## Finding a maximum zone-centre phonon frequency without LO shift match among crystals that contain phosphorus

Search across 13 crystals that contain phosphorus. Target maximum zone-centre phonon frequency without LO shift: 213.02 cm⁻¹ ± 9.00 cm⁻¹. Each candidate is run with PET-OMAD-S in UPET.

Known mean atomic mass for each candidate:

| candidate | structure | mean atomic mass (u) |
|---|---|---|
| AlIn2Sb2P | P3m1 | 89 |
| Ga6Sb3AsP2 | Pmm2 | 77 |
| Cs2AuPBr6 | P4/mmm | 97 |
| Al5AsP4 | Cm | 33 |
| TaNbWP3 | Cm | 92 |
| Al2In4Sb2AsP3 | Cm | 77 |
| Al3GaAs3P | R3m | 51 |
| BaNaP | P-62m | 64 |
| Ga6PN5 | P31m | 43 |
| NbP | I4_1md | 62 |
| In4SbAs2P | Cm | 95 |
| Al7InAs3P5 | Cm | 43 |
| SrAl2P2 | P6_3/mmc | 41 |

Earlier results for crystals that contain phosphorus show that a higher mean atomic mass mostly comes with a lower maximum zone-centre phonon frequency without LO shift. This guides the choice of candidate.

1. SrAl2P2 is run first and gives 413.21 cm⁻¹.
2. This is too high, so a crystal with a higher mean atomic mass comes next: Al2In4Sb2AsP3, whose mean atomic mass is 77 u. It gives 407.86 cm⁻¹.
3. Result too high. Next candidate Cs2AuPBr6, mean atomic mass 97 u, higher than before. Result 215.77 cm⁻¹.

The result is close enough to 213.02 cm⁻¹, so this crystal is the one. Search finished.